### Which pressure gives Ba2N (R-3m) the wanted volume per atom

At which pressure does the volume per atom of Ba2N (R-3m) reach 32.874 Å³, within 0.200 Å³? We answer this with PET-OMat-S calculations in UPET. We can run the calculation at 0, 0.5, 1 and 2 GPa, but not at any other setting.

The first run, at 0 GPa, gives 36.535 Å³. The current result is too high, and pressure lowers the volume per atom. The search accordingly continues with 1 GPa and obtains 32.825 Å³. This is within the tolerance, so the search stops here.